The question here is which share of S replaced by Se gives HfS2 (CdI2 type) a lattice parameter a of 6.1974 Å, within 0.0100 Å. It is answered by a series of LDA calculations in SIESTA. Calculations are available only at the settings 0, 25, 50, 75 and 100 %.

A first calculation at 75 % gives a value of 6.3126 Å. Since the result is too high and its dependence on the setting is not yet known, a second calculation is made at 50 %, giving 6.2510 Å. From the last two runs, a linear estimate puts the target at roughly 28 %. At 25 %, the nearest setting available, the result is 6.1996 Å. The result falls within the tolerance, which ends the search after three runs.